## Data on InP (zinc blende): bulk modulus versus share of In replaced by Ga

Calculations with PBEsol in VASP were used to determine at which share of In replaced by Ga the bulk modulus of InP (zinc blende) comes to 70.47 GPa, within 1.00 GPa. Runs are available at 0, 25, 50, 75 and 100 % and at no other settings, which means the setting in question can only be one of these.

A first calculation at 75 % yields 79.34 GPa. Since the value is too high and one run cannot indicate the direction, a second calculation is carried out at 100 %, with a result of 85.48 GPa. A linear estimate from the last two results places the target near 39 %. The closest setting available is 50 %, where the value is 74.57 GPa. From a straight line through the last two runs, the target should be reached at about 31 %. The next run is therefore made at 25 %, the nearest setting available, and gives 70.53 GPa. The result is within the tolerance of the target, which concludes the search.